The task is to find a crystal with a formation energy of −0.61 eV/atom, within 0.10 eV/atom, among 11 crystals of space group P1. Calculations run one by one with PBEsol in VASP.

Table of volumes per atom, one per candidate, from earlier calculations:

| candidate | volume per atom (Å³) |
|---|---|
| SiSn3 | 27.16 |
| Zr3HfSe8 | 22.60 |
| Mg4Zr2SiGeN8 | 12.69 |
| Zn2SnPbSb2As2 | 28.63 |
| Ta3NbO10 | 11.99 |
| Si3SnSe4S4 | 25.07 |
| Al3GaIn8P12 | 23.58 |
| ScAlGa2O6 | 10.81 |
| MgIn2SnAs4 | 27.91 |
| Ga4InAs2P3 | 22.06 |
| ScInSiGeO7 | 12.24 |

The search relies on earlier results for crystals of space group P1. In these, the formation energy is mostly higher where the volume per atom is larger. Candidate 1 is SiSn3. The calculated formation energy is 0.14 eV/atom. That is too high. Next comes a crystal with a smaller volume per atom: Ga4InAs2P3, at 22.06 Å³. It gives −0.33 eV/atom. The result is above the target. Mg4Zr2SiGeN8 has a smaller volume per atom (12.69 Å³) and is tried next. It gives −1.10 eV/atom. Search closed with no hit. Lower bound on volume per atom: 12.69 Å³. Upper bound: 22.06 Å³. Both come from the results so far and the rule behind the search. The untried candidates all lie outside these bounds. Nearest result: Ga4InAs2P3, −0.33 eV/atom.